We seek the strain along [111] under uniaxial stress at which Na2WO4 (spinel) has a volume per atom of 13.40 Å³. A deviation of 0.01 Å³ is accepted. The volume per atom is calculated with PBEsol, using VASP. Only the settings -4.5, -3, -1.5 and 0 % can be computed. Values between them are not available.

The first setting is 0 %. It gives 13.56 Å³.

The current value is too high. We recall that stretching a crystal usually gives it more volume. This points to −1.5 % as the next setting, and the calculation gives 13.47 Å³.

On a linear estimate, the target lies at about −2.7 %. The nearest setting we can use is −3 %. There the value is 13.39 Å³.

That value falls within the tolerance, and the search stops here.